Problem: from 9 crystals of space group I-4m2, find a crystal with a density of states near the Fermi level of 0.43 states/eV per atom (tolerance 0.01 states/eV per atom). The density of states near the Fermi level is computed with PBE in Elk for one candidate at a time. For all candidates the mean atomic mass is known in advance:

\begin{tabular}{lr}
\hline
candidate & mean atomic mass (u) \\
\hline
ZrZnAgC2 & 58 \\
CaFeCoAs2 & 61 \\
SiGe & 50 \\
GaSi & 49 \\
TaSi & 105 \\
HfCoNiSi2 & 70 \\
TiSi & 38 \\
HfNiPtSi2 & 98 \\
InSi & 71 \\
\hline
\end{tabular}

Earlier results for crystals of space group I-4m2 show that those with a higher mean atomic mass mostly have a higher density of states near the Fermi level. This guides the choice of candidates. The calculation for TaSi, the first candidate, gives a density of states near the Fermi level of 0.53 states/eV per atom. The last value is too high. Choosing a lower mean atomic mass leads to InSi, with a mean atomic mass of 71 u, which gives 0.50 states/eV per atom. Since the value exceeds the target, we turn to a crystal with a lower mean atomic mass, SiGe (50 u). Its result is 0.38 states/eV per atom. Linear estimate from the last two results: the target should lie at a mean atomic mass near 59 u. The closest remaining candidate is ZrZnAgC2, with 58 u. Its result is 0.44 states/eV per atom. The search ends here after four runs: this crystal meets the target.